We run VASP 6.6.1 with LDA at several values of the biaxial strain in the (0001) plane until the density of CaZn2Sb2 (P-3m1) lies within 0.02 g/cm³ of 5.64 g/cm³. The setup permits runs at -1.5, 0, +1.5 and +3 %. No intermediate or further settings enter the calculation.

The first run, at 0 %, gives 5.75 g/cm³.

So far the value is too high. We know that stretching a crystal usually lowers its density. The next run therefore uses +3 % and returns 5.54 g/cm³.

A linear estimate from the last two runs places the target near +1.6 %. We run at +1.5 %, the closest setting available, and obtain 5.64 g/cm³.

That meets the tolerance, so no further run is needed.